# Finding a target density among crystals that contain tungsten

Here we search 9 crystals that contain tungsten for a density of 10.099 g/cm³, allowing 0.300 g/cm³. The calculations use PBEsol in Quantum ESPRESSO 7.5 and treat one candidate at a time.

The following table shows the mean atomic mass for all candidates, taken as known.

```
candidate	mean atomic mass (u)
AlCuW2O8 (P2)	48.85
AgW (Cmmm)	145.86
ZnCuW2O8 (P2)	52.05
Hf2WC3 (I4/mmm)	96.14
TiWC2 (P-6m2)	63.93
WMo3N4 (P-6m2)	65.96
Al3Ga3WO12 (R3)	35.05
NbW3 (R-3m)	161.11
TiW (Cmmm)	115.85
```

To choose among the candidates, we use a trend seen in earlier results for crystals that contain tungsten: those with a higher mean atomic mass mostly show a higher density.

The calculation for WMo3N4 comes first and gives 11.117 g/cm³.

Since the value is too high, the next candidate should have a lower mean atomic mass. We take ZnCuW2O8, with 52.05 u, which gives 7.986 g/cm³.

The last two results give a linear estimate. The target should lie at a mean atomic mass of about 61.44 u. Among those left, TiWC2 is closest at 63.93 u. It yields 10.242 g/cm³.

Since this falls within the tolerance, this crystal is the answer, found after three runs.